The task is to find a crystal with a mean nearest-neighbour distance of 2.16 Å, within 0.01 Å, among 9 crystals of space group Fm-3m that contain fluorine. Calculations run one by one with PBEsol in SIESTA 5.4.2.

Candidates and their known mean atomic mass:

<table>
<tr><th>candidate</th><th>mean atomic mass (u)</th></tr>
<tr><td>Tl2SnF6</td><td>71.27</td></tr>
<tr><td>PbF3</td><td>66.05</td></tr>
<tr><td>CsTlF3</td><td>78.86</td></tr>
<tr><td>Na2PdF6</td><td>29.60</td></tr>
<tr><td>K2PdF6</td><td>33.18</td></tr>
<tr><td>ZrCoF6</td><td>33.02</td></tr>
<tr><td>Cs2YAgF6</td><td>57.66</td></tr>
<tr><td>Cs2PdF6</td><td>54.03</td></tr>
<tr><td>Rb2PdF6</td><td>43.48</td></tr>
</table>

The search relies on earlier results for crystals of space group Fm-3m that contain fluorine. In these, the mean nearest-neighbour distance is mostly larger where the mean atomic mass is higher.

The first candidate is Na2PdF6. Its mean nearest-neighbour distance comes out as 2.10 Å. Too low. So the next pick has a higher mean atomic mass. K2PdF6, with 33.18 u, gives 2.14 Å. The result is below the target. Rb2PdF6 has a higher mean atomic mass (43.48 u) and is tried next. It gives 2.16 Å. This is the crystal the search was for. The search ends.